Among 11 crystals of three elements, the search is for a crystal with a maximum zone-centre phonon frequency without LO shift of 569 cm⁻¹, allowing 10 cm⁻¹. Each candidate's maximum zone-centre phonon frequency without LO shift is computed in turn with PET-MAD-S 1.6 in UPET. The following table gives the mean nearest-neighbour distance for every candidate, taken from earlier calculations.

```json
[
  {"candidate": "In3AsP2", "structure": "I4/mmm", "mean nearest-neighbour distance (Å)": 2.7396},
  {"candidate": "Hf4BC3", "structure": "Pm-3m", "mean nearest-neighbour distance (Å)": 2.3412},
  {"candidate": "Hf4TiN5", "structure": "I4/mmm", "mean nearest-neighbour distance (Å)": 2.2058},
  {"candidate": "In2SnF6", "structure": "Fm-3m", "mean nearest-neighbour distance (Å)": 2.2187},
  {"candidate": "Mg5Cd3S8", "structure": "P3m1", "mean nearest-neighbour distance (Å)": 2.4711},
  {"candidate": "LaSc2F9", "structure": "Cmmm", "mean nearest-neighbour distance (Å)": 2.0541},
  {"candidate": "LiMgHg", "structure": "half-Heusler", "mean nearest-neighbour distance (Å)": 2.7298},
  {"candidate": "Ti2NbN3", "structure": "I4/mmm", "mean nearest-neighbour distance (Å)": 2.1088},
  {"candidate": "Cd2PI", "structure": "R3m", "mean nearest-neighbour distance (Å)": 2.6060},
  {"candidate": "TaNb5P6", "structure": "Imm2", "mean nearest-neighbour distance (Å)": 2.5388},
  {"candidate": "Mg3BN3", "structure": "P4/mmm", "mean nearest-neighbour distance (Å)": 1.7526}
]
```

In crystals of three elements, as earlier calculations show, a larger mean nearest-neighbour distance mostly coincides with a lower maximum zone-centre phonon frequency without LO shift. The search takes this tendency as its guide.

Calculated first, In2SnF6 has a maximum zone-centre phonon frequency without LO shift of 556 cm⁻¹. With the value below the target, Ti2NbN3 is chosen for its smaller mean nearest-neighbour distance of 2.1088 Å. Its result is 566 cm⁻¹. The result identifies this crystal as the one sought, which concludes the search.